For Fe6Ru (C2/m), the strain along [010] under uniaxial stress is sought at which the volume per atom comes to 11.592 Å³ (within 0.010 Å³). Calculations with PBEsol in VASP 6.6.1 were used for this. Runs can only be performed at the following settings: -1.5, 0, +1.5 and +3 %.

At +1.5 %, a value of 11.507 Å³ is obtained. The value so far is too low. Since stretching a crystal usually gives it more volume, the next run uses +3 %, which gives 11.591 Å³. The result is close enough to the target of 11.592 Å³, and two runs were needed in total.